# Tuning the band gap of AlGa5N6 (Cm) by pressure

The question is at which pressure the band gap of AlGa5N6 (Cm) reaches 2.24 eV, within 0.01 eV. Calculations with PBE in VASP answer it. Runs are available only at 0, 2.5, 5 and 7.5 GPa.

The first setting is 0 GPa. It gives 2.06 eV.

The starting setting was the most extreme one available. Its value fell short of the target. Settings on the far side do not exist, so the search moved the other way. With 5 GPa, the value is 2.24 eV.

The target of 2.24 eV is reached within the tolerance. The search ends here after two runs.